The search covers 9 arsenic-doped crystals. Target: a substitution energy of 1.4 eV, within 0.2 eV. Each run is one MACE-MPA-0 calculation in MACE for one candidate. The table lists the change in volume per atom for each candidate. These values come from earlier calculations.

```
candidate  crystal structure                      defect  change in volume (%)
Pb4SeS3                 R-3m  As-doped, cell of 32 atoms                   0.2
LaAlO3                  R-3c  As-doped, cell of 40 atoms                   5.2
Si8Ge3C5                 P-4  As-doped, cell of 32 atoms                   4.4
LiGaS2                 I-42d  As-doped, cell of 32 atoms                   1.0
CdHgS2                   R3m  As-doped, cell of 28 atoms                   1.1
MgHgTe2                I-42d  As-doped, cell of 40 atoms                  -1.2
HfIrRu2O8               Immm  As-doped, cell of 24 atoms                   4.5
MgZn2S3                 P3m1  As-doped, cell of 48 atoms                   1.0
Si9Sn                    R3m  As-doped, cell of 40 atoms                  -1.5
```

In arsenic-doped crystals, change in volume per atom and substitution energy mostly rise together: a larger change in volume per atom goes with a higher substitution energy. Earlier results show this, and we use it here. For As-doped Si9Sn, the first candidate, the substitution energy is -0.5 eV. Since the result is too low, we choose a crystal with a larger change in volume per atom. This is As-doped Pb4SeS3, at 0.2 %. Its result is 1.3 eV. This is the crystal we wanted. It took two runs.